At which pressure does the lattice parameter a of Na2La2SbCl5 (I4/mmm) come to 5.847 Å, within 0.020 Å? We answer this with calculations using PBE+D3(BJ) in VASP 6.6.1. We restrict the calculations to the settings 0, 2, 4, 6 and 8 GPa, since the setup admits no others.

At 2 GPa, the first calculation yields 5.953 Å.

The current value is too high. Since pressure usually shortens the lattice parameters, the search moves to 6 GPa, which gives 5.763 Å.

A straight line through the last two runs reaches the target at about 4.2 GPa. The nearest available setting is 4 GPa, and it gives 5.848 Å.

The value falls within the tolerance. We stop the search.